The question is which of 14 crystals that contain gallium has a minimum optical phonon frequency of 85.32 cm⁻¹, within 5.00 cm⁻¹. I calculated the minimum optical phonon frequency for one candidate at a time, with MACE-MPA-0+D3(BJ) in MACE. From earlier calculations we have the bulk modulus for each candidate:

| candidate | structure | bulk modulus (GPa) |
|---|---|---|
| AlGa3In2N6 | Cm | 153 |
| AlGaAu2O4 | R-3m | 161 |
| ScGa3O6 | R3 | 190 |
| Ga6As5N | P3m1 | 76 |
| AlGa2In3Sb6 | Cm | 49 |
| LaAl2GaO6 | R3 | 190 |
| Ga4SbAs2P | P3m1 | 70 |
| GaAgCl4 | C2/m | 19 |
| YGaIn2O6 | R3 | 154 |
| Al2Ga2Sb3P | Pm | 63 |
| LaGaB2O6 | R3 | 102 |
| Ga3In2As5 | Cm | 62 |
| Lu2AlGaO6 | P-6m2 | 172 |
| ScAlGa2N4 | P-42m | 169 |

Earlier results for crystals that contain gallium show that those with a higher bulk modulus mostly have a higher minimum optical phonon frequency. I used that to choose among the candidates.

1. The search began with GaAgCl4. That gives 27.57 cm⁻¹.
2. The result is below the target. I moved to a crystal with a higher bulk modulus, Ga6As5N with 76 GPa. It comes out at 35.19 cm⁻¹.
3. That is too low. So the next candidate has a higher bulk modulus: AlGa3In2N6, at 153 GPa. It gives 86.57 cm⁻¹.

That matches the target of 85.32 cm⁻¹. The search ends with this crystal, after three runs.